Finding the biaxial strain in the (001) plane that gives MnNi6Pt5 (P4/mmm) a chosen strain normal to the plane

Our task is to find the biaxial strain in the (001) plane for which the strain normal to the plane of MnNi6Pt5 (P4/mmm) comes to 1.42 %, allowing a deviation of 0.30 %. The calculations are done with PBEsol in VASP 6.6.1. Keep in mind that the search is limited to the settings -2, -1, +1 and +2 %, because runs can only be carried out at these.

Our first calculation is at −2 %. The result is 2.79 %. The result so far is too high. Since a crystal that is stretched in a plane usually gets thinner across it, the next setting should lie on the side that corrects this, so we ran +1 %, which gave −1.54 %. Drawing a straight line through the last two results, we expect the target near −1.1 %. We take the closest setting we can, −1 %, and get 1.44 %. That is close enough to the target of 1.42 %, and no further runs were needed. In total the search took three runs.

Here are the same runs again as a table, in the order in which they were made.

| strain (%) | normal strain (%) |
|---|---|
| −2 | 2.79 |
| 1 | −1.54 |
| −1 | 1.44 |